The aim is to find the pressure at which CdS (wurtzite) has a band gap of 1.364 eV, within 0.009 eV. Method: PBE in Quantum ESPRESSO. The structures used here are PBEsol relaxations. The search is limited to 0, 2, 4 and 6 GPa, as runs at other settings are not possible.

At 0 GPa the result is 1.192 eV. Starting at the extreme setting left a value that is too low. Every remaining setting lies on one side. The next run uses 4 GPa and gives 1.314 eV. By a straight line through the last two points, the target lies at about 5.6 GPa. 6 GPa is the nearest setting and gives 1.363 eV. Close enough to the target. Search finished after three runs.